The aim was to find the strain along [111] under uniaxial stress at which SrTiO3 (cubic perovskite) attained a mean nearest-neighbour distance of 2.1104 Å within 0.0004 Å. Calculations were performed with PBEsol in VASP. Only the settings -1.6, -0.8, 0, +0.8 and +1.6 % were available for the calculations.

A first calculation was performed at 0 % and yielded 2.1093 Å.

It is known that stretching a crystal usually moves its atoms apart. As the current value was too low, +1.6 % was tried next and yielded 2.1116 Å.

A linear estimate from the last two runs placed the target near +0.77 %. The run at +0.8 %, the closest available setting, yielded 2.1104 Å.

With this value within the tolerance, the search ended.

All runs described above are listed below in the order in which they were carried out.

<table>
<tr><th>strain (%)</th><th>mean nearest-neighbour distance (Å)</th></tr>
<tr><td>0</td><td>2.1093</td></tr>
<tr><td>1.6</td><td>2.1116</td></tr>
<tr><td>0.8</td><td>2.1104</td></tr>
</table>